## Selecting among crystals that contain strontium by maximum zone-centre phonon frequency without LO shift

The runs below search 11 crystals that contain strontium for one with a maximum zone-centre phonon frequency without LO shift of 829.82 cm⁻¹, within 20.00 cm⁻¹. Candidates are taken in turn, and each is calculated with PBE in VASP. For each candidate, the bulk modulus is already available from earlier calculations and is collected in the table that follows.

```
candidate                  bulk modulus (GPa)
CsSrI3 (cubic perovskite)               12.99
Sr2Ta2O7 (Fd-3m)                       153.23
Ba2SrPbO (P4/mmm)                       36.25
SrLi3InTe4 (P-43m)                      26.77
Sr2HfSnO6 (P4/m)                       148.22
SrMg2P2 (P-3m1)                         54.49
SrMgTeSe (R3m)                          42.71
Sr3CaPtO6 (R-3c)                       101.00
BaSrZr2O6 (Pmm2)                       141.60
Sr2ScNbO6 (P4/mmm)                     148.18
SrLi4Te2Br2 (P4/mmm)                    19.03
```

Earlier results for crystals that contain strontium show that those with a higher bulk modulus mostly have a higher maximum zone-centre phonon frequency without LO shift, and this guided the choice of candidates.

Calculating SrMg2P2 first yields a maximum zone-centre phonon frequency without LO shift of 302.14 cm⁻¹. Being below the target, this calls for a higher bulk modulus. The next candidate is therefore Sr2Ta2O7, whose bulk modulus of 153.23 GPa leads to 831.43 cm⁻¹. This crystal is the one that was looked for, and the search stopped here.